In this section, the biaxial strain in the (001) plane was sought at which the strain normal to the plane of Ge3Sn5 (P-43m) reached 1.1 % to within 0.2 %. The runs were made with PBEsol in VASP 6.6.1. No settings other than -2.4, -1.2, +1.2 and +2.4 % could be used for the runs.

Starting at +2.4 %, the calculation gave -2.3 %. So far the result had been too low. It is known that a crystal that is stretched in a plane usually gets thinner across it. The search therefore moved to +1.2 %, and this gave -1.2 %. By a linear estimate through the last two points, the target lay at about -1.3 %. At -1.2 %, the nearest setting that could be used, the result was 1.2 %. This lay within the tolerance of the target, and the search ended there after three runs.